Which of 13 crystals that contain chromium has a formation energy of -0.320 eV/atom, within 0.060 eV/atom? We calculate the formation energy with PBE in SIESTA, one candidate after another.

We start from the known mean atomic mass of the candidates, listed below.

| candidate | structure | mean atomic mass (u) |
|---|---|---|
| Ti6CrSiC4 | P-6m2 | 34.6 |
| ZrTi2Cr2N5 | R3m | 36.1 |
| TiCr3N | R-3m | 43.6 |
| TaCrC2 | R-3m | 64.2 |
| CrMoC | P3m1 | 53.3 |
| Ti7CrCN3 | C2 | 36.8 |
| CrInO3 | R3c | 43.0 |
| Zr2Cr2ReW | C2/m | 109.4 |
| Cr2MoO9 | Cmmm | 28.7 |
| TiCrN2 | P4/mmm | 32.0 |
| ScCrC2 | P6_3/mmc | 30.2 |
| Nb2CrN3 | I4/mmm | 46.6 |
| CrGaFeCu | P4mm | 60.3 |

Earlier results for crystals that contain chromium show that those with a higher mean atomic mass mostly have a higher formation energy. This guides the choice of candidates.

We calculate Zr2Cr2ReW first and obtain -0.169 eV/atom.

Since the result is too high, the next candidate has a lower mean atomic mass. We choose TaCrC2 (64.2 u) and obtain -0.276 eV/atom.

The result matches the target within the tolerance, which identifies this crystal as the one sought.